### Strain along [110] under uniaxial stress needed for a chosen volume per atom in Ag (fcc)

Question: at which strain along [110] under uniaxial stress does the volume per atom of Ag (fcc) reach 17.968 Å³, within 0.009 Å³? We answer this with PBE calculations in the unnamed code. The list of possible settings is fixed: 0, +1.2, +2.4 and +3.6 %. Runs at other settings are not possible.

We start at +1.2 %. The result is 17.903 Å³.

The search stands at a value that is too low. It is known that stretching a crystal usually gives it more volume. Following that, the next setting is +2.4 %. It gives 17.964 Å³. This matches 17.968 Å³ within the tolerance. No further runs are needed.